For Al2SbAs (R3m) we ask which share of Sb replaced by Si gives a lattice parameter a of 4.157 Å within 0.003 Å. The answer comes from a series of PET-OMAD-S calculations carried out in UPET 0.3.1. We can only run the calculation at the following settings: 0, 6.25, 12.5 and 25 %.

We start at 6.25 % and obtain 4.171 Å. That is too high, and from a single run we cannot tell which way to go. A second run at 25 % gives 4.126 Å. A linear estimate from the last two runs puts the target near 12.1 %. We run at 12.5 %, the closest available setting, and get 4.158 Å. This is close enough to 4.157 Å, so the search is complete after three runs.